This section searches 9 crystals that contain tellurium for one whose maximum zone-centre phonon frequency without LO shift equals 610.8 cm⁻¹, allowing a deviation of 20.0 cm⁻¹. Each candidate is calculated separately in SevenNet 0.13.0 with SevenNet-l3i5. The following table lists the mean nearest-neighbour distance of the candidates, taken from earlier calculations.

```
candidate,mean nearest-neighbour distance (Å)
MgZnTe2 (R3m),2.7195
CaTi2PbTeO5 (Amm2),2.0866
In2CdTe2Se2 (C2),2.7146
LiBTe2 (P3m1),2.3618
MnNiTe2 (R-3m),2.6732
Zn3Te2S (I-4m2),2.5444
Mg4TeSeS2 (P3m1),2.5288
Cd6TeS5 (P3m1),2.5852
Al2TeC (R3m),2.1287
```

Among crystals that contain tellurium, a larger mean nearest-neighbour distance has generally been found to accompany a lower maximum zone-centre phonon frequency without LO shift in earlier results. The selection of candidates is guided accordingly.

1. The search begins with Zn3Te2S, for which the calculation gives 249.8 cm⁻¹.
2. Since the result falls short of the target, the next candidate is chosen with a smaller mean nearest-neighbour distance. This is Al2TeC, with a mean nearest-neighbour distance of 2.1287 Å, and its calculation yields 623.0 cm⁻¹.

The deviation from the target lies within the tolerance. This crystal is accordingly the one sought, found after two runs.